Using PBEsol in GPAW 26.7.0, I searched for the biaxial strain in the (001) plane at which Cd2SeS (P-4m2) has a density of 5.271 g/cm³, within 0.008 g/cm³. I can only run the calculation at the following settings: -3, -1.5, 0, +1.5 and +3 %.

A first calculation at 0 % gives 5.311 g/cm³.

So far the value is too high. Since stretching a crystal usually lowers its density, I moved to +1.5 %, which gives 5.273 g/cm³. This is within the tolerance, so I ended the search here.